In this search, the setting that changes is the biaxial strain in the (001) plane, and the goal is a maximum zone-centre phonon frequency without LO shift of 715.68 cm⁻¹ for HfO2 (P4_2/nmc), within 3.00 cm⁻¹. All runs use PBEsol in VASP 6.6.1. It helps to keep in mind that the calculations cover just -3, -2, -1 and 0 %, and nothing beyond these settings.

The search opens at 0 %, with a result of 674.13 cm⁻¹. The first run already used a setting at one end of the available range, and its result came out too low. That leaves only settings on one side to try, so the next run uses -2 %. It gives 716.64 cm⁻¹.

With this, the target of 715.68 cm⁻¹ is met within the tolerance, and no further runs are needed. An interpolation between the runs suggests that the value would be exactly 715.68 cm⁻¹ at about -1.95 %.